The share of Ge replaced by C at which Si2GeSn (P31m) reaches a set density

The density of Si2GeSn (P31m) depends on the share of Ge replaced by C. The aim is a value of 4.507 g/cm³, within 0.007 g/cm³. The runs use PBEsol in the unnamed plane-wave code. Calculations are available only at 0, 33.3, 66.7 and 100 %.

A first calculation at 0 % yields 4.301 g/cm³. The first run used an extreme setting. Its value was too low. Only settings on one side remain. The next run uses 33.3 %. It gives 4.410 g/cm³. By a straight line through the last two results, the target lies at about 63 %. Of the available settings, 66.7 % is nearest. It yields 4.493 g/cm³. The value moved toward the target but did not reach it. A run further on, at 100 %, gives 4.511 g/cm³. The result matches the target of 4.507 g/cm³ within the tolerance. No further run is needed. An exact value of 4.507 g/cm³ corresponds to about 92.6 %, by interpolation between the runs.

The following table repeats the runs from the text. Their order matches the order in which they were made.

| share replaced (%) | density (g/cm³) |
|---|---|
| 0 | 4.301 |
| 33.3 | 4.410 |
| 66.7 | 4.493 |
| 100 | 4.511 |